For Sr3SbN (Pm-3m), the biaxial strain in the (111) plane is sought at which the volume per atom equals 27.84 Å³ to within 0.05 Å³. The calculations use PBEsol in VASP 6.6.1. Calculations are possible at 0, +0.8, +1.6 and +2.4 % and at no other settings.

At 0 %, the first calculation yields 27.20 Å³. As stretching a crystal usually gives it more volume, and the present result is too low, the setting +1.6 % lies on the appropriate side. Its run gives 27.87 Å³. The target is 27.84 Å³, and this result falls within the tolerance. The search ends after two runs. For exactly 27.84 Å³, interpolation between the runs gives a setting of about +1.528 %.